### The Poisson's ratio of KF (rock salt) versus the share of F replaced by H, and where it meets the target

At what share of F replaced by H does KF (rock salt) get a Poisson's ratio of 0.2004, within 0.0040? Calculations with PBEsol in Quantum ESPRESSO 7.5 answer that. Runs were only possible at 0, 25, 50, 75 and 100 %, so the answer is limited to those points.

The first run, at 25 %, gives 0.2581. To see which way to go from a value that is too high, a second run at 75 % is needed. It gives 0.2214.

That moved the right way but not far enough, so the next run is at 100 %, further on. It gives 0.2017. That is within tolerance of the target, so the search stops here.